Among 13 crystals that contain germanium, one with a mean nearest-neighbour distance of 2.0841 Å, within 0.0300 Å, was sought by calculating candidates in sequence with SIESTA and WC. For all candidates the mean atomic mass is known beforehand, as shown here.

| candidate | mean atomic mass (u) |
|---|---|
| HfSiGe (C2/c) | 93 |
| Pt2SiGe (P2_1/c) | 123 |
| LiGeBO4 (I-4) | 22 |
| SiGe2SnO8 (Imm2) | 35 |
| BaGeF6 (R-3m) | 40 |
| SiGePbC (R3m) | 80 |
| ZrSiGeC (R3m) | 51 |
| GeS2 (P3_121) | 46 |
| CaBe2Ge2 (P4/nmm) | 41 |
| PdPtSiGe (Pmn2_1) | 101 |
| LaRhGe3 (I4mm) | 92 |
| Ni3PtGe4 (Pmc2_1) | 83 |
| NiMoGe4 (R-3m) | 74 |

The choice was guided by earlier results for crystals that contain germanium, in which a higher mean atomic mass mostly came with a larger mean nearest-neighbour distance.

1. A first calculation for HfSiGe gave 2.6684 Å.
2. As the result was above the target, the next candidate needed a lower mean atomic mass. SiGe2SnO8, with 35 u, gave 1.8605 Å.
3. I estimated the required mean atomic mass at about 51 u with a straight line through the last two points. ZrSiGeC, at 51 u, was the closest match left and gave 2.0962 Å.

Its value matches the target of 2.0841 Å within the tolerance, so this is the crystal I was looking for.